### A crystal with a target maximum zone-centre phonon frequency without LO shift among crystals that contain cadmium

Among 12 crystals that contain cadmium, a crystal with a maximum zone-centre phonon frequency without LO shift of 571 cm⁻¹ is sought, with a tolerance of 20 cm⁻¹. Each candidate is calculated in turn, using PET-OMat-S in UPET. Earlier calculations provide the volume per atom of the candidates. The following table summarises them.

| candidate | volume per atom (Å³) |
|---|---|
| CdHg5Te6 (C2) | 33.575 |
| BeCd2Te2Se (I-4m2) | 29.319 |
| ZnCdTe2 (P3m1) | 32.886 |
| Y2Mg3Cd5 (Amm2) | 24.842 |
| Mg2CdCoO4 (Pm) | 13.361 |
| CdAs2O6 (P-31m) | 11.639 |
| Cd3Hg3Te5Se (P3m1) | 35.553 |
| CdCoIrSi (P4mm) | 14.045 |
| Cd2TeS (R3m) | 31.044 |
| Mg2CdCu3As4 (P-42m) | 20.705 |
| MgCdNi4O8 (I-4m2) | 10.904 |
| NaCdAu2Ge2 (Imm2) | 21.202 |

Earlier results for crystals that contain cadmium point to a relation between volume per atom and maximum zone-centre phonon frequency without LO shift. A larger volume per atom mostly comes with a lower maximum zone-centre phonon frequency without LO shift. The search is guided by this relation.

The search starts with BeCd2Te2Se, which gives 436 cm⁻¹.

Since the result is too low, Y2Mg3Cd5 is chosen next for its smaller volume per atom of 24.842 Å³. It yields 317 cm⁻¹.

The result for Y2Mg3Cd5 runs against the expected trend. Thus the volume per atom is not the only factor. Being below the target, this calls for a candidate with a smaller volume per atom. CdCoIrSi, at 14.045 Å³, gives 368 cm⁻¹.

A result that is too low calls for a smaller volume per atom. The candidate CdAs2O6 has 11.639 Å³. It yields 704 cm⁻¹.

A straight line through the last two results puts the target at a volume per atom of about 12.591 Å³. Of the crystals left, Mg2CdCoO4 comes nearest (13.361 Å³) and gives 568 cm⁻¹.

This value is within the tolerance. The search thus ends after five runs with this crystal.